We look for the crystal among 13 crystals of space group C222_1 whose formation energy is -2.6777 eV/atom, within 0.1000 eV/atom, and calculate the formation energy of one candidate at a time with PBEsol in VASP.

Earlier calculations give the volume per atom of each candidate, as the table below lists.

```
candidate	volume per atom (Å³)
RbLaSi4	23.16
MgZn2S3	20.30
AlGa2In2Sb5	31.10
TlFeNiTeS	20.28
Y3TaO7	13.10
Ga2InP3	21.73
CsCuI3	36.13
Ba2Si3Ge	25.55
LaAs3O9	15.55
Al3SbAs2	24.90
CsCuCl3	25.75
ZnCdHgSe3	26.41
BaCaSi4	22.99
```

For crystals of space group C222_1, earlier results link a larger volume per atom to a higher formation energy in most cases, and the search relies on this link.

First in line is Ga2InP3, with a calculated formation energy of -0.3241 eV/atom. To bring the result down, the next candidate is Y3TaO7, whose volume per atom of 13.10 Å³ is smaller. It gives -3.5309 eV/atom. A linear estimate calls for a volume per atom of about 15.40 Å³. The nearest candidate still untried is LaAs3O9, at 15.55 Å³, and its result is -1.7200 eV/atom. No untried candidate has a volume per atom between 13.10 Å³ and 15.55 Å³, the range in which the results so far and the guiding rule place the wanted crystal. The search therefore ends here, after three runs. It comes closest to the target of -2.6777 eV/atom with Y3TaO7, at -3.5309 eV/atom.